Choosing the pressure at which AlB7P8 (Imm2) attains a required volume per atom

At which pressure does the volume per atom of AlB7P8 (Imm2) reach 15.608 Å³, to within 0.040 Å³? Calculations with PBE+D3(BJ) in VASP are used to find out. Only the settings 0, 0.5, 1 and 1.5 GPa are available for calculation.

A first calculation at 0 GPa yields 16.123 Å³. The current value is too high. It is known that pressure lowers the volume per atom, so the appropriate next step is 0.5 GPa, for which the value is 15.852 Å³. The last two points, joined by a straight line, reach the target at about 0.95 GPa. The closest available setting, 1 GPa, gives 15.616 Å³. This is within the tolerance of the target, and the search is complete.